At which pressure does the change in volume per atom of TlAuAsCl (P3m1) come to -11.3 %? The tolerance is 0.5 %. Runs are done with rev-vdW-DF2 in VASP. The available settings are 1, 2, 3 and 4 GPa. No others can be run.

The first run is at 2 GPa. It gives -7.7 %. Above target. With one point the trend is unknown, so 3 GPa is tried next. Result: -11.1 %. The target was -11.3 %. This result is within the tolerance. No further runs are needed.